Which of 14 crystals of space group Cmcm has a mean nearest-neighbour distance of 2.386 Å, within 0.040 Å? The mean nearest-neighbour distance is calculated with SevenNet-l3i5 in SevenNet, one candidate at a time. For every candidate, the mean atomic mass is known in advance:

```
candidate  mean atomic mass (u)
LiCuO                     28.83
WC                        97.93
LaSi                      83.50
Ga2O3                     37.49
BaNiO2                    57.01
Ti3Co2Si3                 43.22
ScAlGaN3                  30.61
V3N5                      27.86
InCuAu                   125.11
Fe4O5                     33.71
SrNiO2                    44.58
SrSi                      57.85
NiCN2                     24.68
Hf3Ni2Si3                 92.14
```

The choice is guided by earlier results for crystals of space group Cmcm: those with a higher mean atomic mass mostly have a larger mean nearest-neighbour distance.

The first candidate is ScAlGaN3, with a mean nearest-neighbour distance of 2.027 Å. Since the result is too low, SrSi is chosen for its higher mean atomic mass (57.85 u). It gives 2.878 Å. Drawing a straight line through the last two results points to a mean atomic mass of about 42.10 u. Ti3Co2Si3, with 43.22 u, is nearest among those left and gives 2.364 Å. That value lies within the tolerance, and the search among crystals ends here after three runs.